## Which of the crystals of space group I-4 that contain phosphorus has the wanted elastic constant C12?

We search 8 crystals of space group I-4 that contain phosphorus for an elastic constant C12 of 54.84 GPa, within 3.00 GPa, calculating one candidate at a time with r2SCAN in the unnamed code. The table lists the formation energy of every candidate, taken from earlier calculations.

| candidate | formation energy (eV/atom) |
|---|---|
| GaPO4 | -2.3061 |
| Al5AsP4 | -0.7236 |
| InPS4 | -0.5205 |
| BPO4 | -2.4808 |
| AuPS4 | -0.0993 |
| AlPO4 | -2.8549 |
| Cu2SiSnP4 | -0.1135 |
| Zn2SiSnP4 | -0.3298 |

The choice follows a trend seen in earlier results for crystals of space group I-4 that contain phosphorus. Those with a higher formation energy mostly have a higher elastic constant C12.

First we calculate Cu2SiSnP4, which gives an elastic constant C12 of 88.23 GPa. The value is too high. Next comes Al5AsP4, whose formation energy of -0.7236 eV/atom is lower, and it gives 53.60 GPa. This is the crystal we are looking for, so the search stops here.